The target is an effective hole mass of 0.398 mₑ, within 0.030 mₑ. The candidates are 8 sheets that contain bismuth. They are calculated one after the other with r2SCAN+rVV10 in VASP 6.6.1.

The minimum direct gap of every candidate has been calculated before. These values appear in the table.

```
candidate          form  minimum direct gap (eV)
PbBi2Te4       2 layers                     0.93
NbSn2BiO6  single layer                     3.11
ScGeBiTe4  single layer                     1.05
AgBiP2Se6      2 layers                     1.88
Bi2Te3         3 layers                     0.80
ScBiTe2S   single layer                     1.15
BiSbTe2S   single layer                     1.31
SnBiSbTe4  single layer                     0.89
```

Earlier work on sheets that contain bismuth links minimum direct gap to effective hole mass. A larger minimum direct gap mostly comes with a larger effective hole mass. The choice of candidates follows this.

1. First comes ScBiTe2S. The calculated effective hole mass is 0.536 mₑ.
2. The result is above the target, so we pick a crystal with a smaller minimum direct gap. This is ScGeBiTe4, with 1.05 eV. It yields 0.393 mₑ.

The result matches the target within the tolerance. The search ends with this crystal after two runs.